## Screening crystals of space group P3m1 by effective hole mass

This search goes through 13 crystals of space group P3m1 to find one with an effective hole mass of 0.379 mₑ within 0.020 mₑ. Candidates are calculated one by one using LDA in ABINIT 10.8.3. Earlier calculations give the band gap for each of the candidates, as listed below.

| candidate | band gap (eV) |
|---|---|
| B3AsP2 | 1.01 |
| GaAlN2 | 3.15 |
| AlInP2 | 1.33 |
| GaB2PN2 | 0.58 |
| InAlN2 | 1.14 |
| B3Sb2As | 0.66 |
| YScGaN3 | 0.67 |
| Mg3ZnO4 | 2.23 |
| Mg3ZnSe4 | 1.86 |
| Mg3ZnS4 | 2.64 |
| Be2HgS3 | 1.11 |
| MgZnSe2 | 1.57 |
| Mg2HgS3 | 1.02 |

For crystals of space group P3m1, earlier results suggest that the band gap and the effective hole mass rise together: a larger band gap mostly means a larger effective hole mass. The choice of candidate follows this rule. The first candidate is YScGaN3, and its effective hole mass comes out as 0.650 mₑ. We are above the target. The next crystal, GaB2PN2, has a smaller band gap (0.58 eV) and gives 0.379 mₑ. That matches the target within the tolerance, and the search ends with this crystal.